# Which of the crystals of space group Pm reaches a target maximum zone-centre phonon frequency without LO shift

The question is which of 10 crystals of space group Pm has a maximum zone-centre phonon frequency without LO shift of 868 cm⁻¹, within 20 cm⁻¹. To answer it, the maximum zone-centre phonon frequency without LO shift is calculated with PBEsol in VASP, one candidate after the other.

For each candidate, the mean nearest-neighbour distance is already available from earlier calculations.

| candidate | mean nearest-neighbour distance (Å) |
|---|---|
| HfZnAl2N4 | 1.920 |
| Na2Sb2TeSe3 | 2.903 |
| Cd3HgSeS3 | 2.544 |
| CsRbGe2I6 | 2.964 |
| SbP3 | 2.353 |
| Ga4SbAs2P | 2.434 |
| ZnBe3O4 | 1.677 |
| Zn3CdSeS3 | 2.356 |
| MgZn2CdSe4 | 2.481 |
| MgZn2CdTe4 | 2.672 |

For crystals of space group Pm, earlier results suggest that the mean nearest-neighbour distance and the maximum zone-centre phonon frequency without LO shift tend to move in opposite directions. Candidates with a larger mean nearest-neighbour distance are therefore expected to have a lower maximum zone-centre phonon frequency without LO shift.

Calculating Zn3CdSeS3 first gives a maximum zone-centre phonon frequency without LO shift of 330 cm⁻¹. Too low. A smaller mean nearest-neighbour distance should help, so HfZnAl2N4 (1.920 Å) comes next and yields 760 cm⁻¹. A linear estimate based on the last two results points to a mean nearest-neighbour distance of about 1.810 Å, and ZnBe3O4, the nearest remaining candidate at 1.677 Å, yields 872 cm⁻¹. This is the crystal that was sought, and no further candidates need to be checked.